**Finding a crystal with the right longitudinal speed of sound among crystals of space group Imm2**

Let's find a crystal among 10 crystals of space group Imm2 whose longitudinal speed of sound is 3.108 km/s, within 0.050 km/s. We run LAMMPS 22 Jul 2025 with Stillinger-Weber on one candidate at a time. Here is the mean atomic mass of each candidate, known before the search starts.

```
candidate    mean atomic mass (u)
Hg5TeSeS3                   130.6
ZnHg2S3                      93.8
Cd5Hg2Te6Se                 129.1
ZnCdHgS3                     79.1
Hg3SeS2                     124.1
Hg7SeS6                     119.7
CdHg4Se5                    131.0
ZnHg2Te2Se                  133.5
ZnHg2Te2S                   125.6
Cd3SeS2                      80.1
```

For crystals of space group Imm2, earlier results suggest that a higher mean atomic mass mostly goes with a lower longitudinal speed of sound. That tells us which candidate to try.

Our first choice is ZnHg2S3, and we get 3.818 km/s. The result exceeds the target, so a higher mean atomic mass is needed. Hg3SeS2 has 124.1 u and gives 3.411 km/s. Too high. ZnHg2Te2Se, whose mean atomic mass is 133.5 u, is higher in mean atomic mass and gives 3.109 km/s. This is the one, so we stop the search here.